## Search over biaxial strain in the (001) plane for a chosen minimum direct gap of AlInCdO4 (Imma)

This section searches for the biaxial strain in the (001) plane at which AlInCdO4 (Imma) has a minimum direct gap of 1.346 eV, within 0.010 eV. The runs use PBE in Quantum ESPRESSO. Results are available for 0, +1.5, +3 and +4.5 %, and nowhere in between.

The search opens with a run at 0 %, which gives 1.450 eV.

A first run at the edge of the range gave a value that was too high. Because settings remain on one side only, +3 % is tried next. It gives 1.266 eV.

Following a straight line through the last two points, the target should be reached near +1.7 %. At +1.5 %, the closest available setting, the result is 1.352 eV.

With the target of 1.346 eV met within the tolerance, the search ends.